I looked for the biaxial strain in the (100) plane that brings the volume per atom of Ba2TiSnO6 (P4/mmm) to 13.644 Å³, within 0.020 Å³, using PBE in the unnamed plane-wave code. We can only run at -2.4, -1.6, -0.8 and 0 %, which means the closest match among those is the best we can report.

First run: 0 %, giving 13.776 Å³. The current value is too high, and stretching a crystal usually gives it more volume. That makes -1.6 % the sensible next step. It gave 13.492 Å³. From the last two runs, a linear estimate gives about -0.74 %. The next run is at -0.8 %, the closest setting available, and it gives 13.633 Å³. This one is inside the tolerance, which ends the search.

Below is the full list of runs, in the same order as they were carried out.

\begin{tabular}{lr}
\hline
strain (\%) & volume per atom (Å³) \\
\hline
0 & 13.776 \\
-1.6 & 13.492 \\
-0.8 & 13.633 \\
\hline
\end{tabular}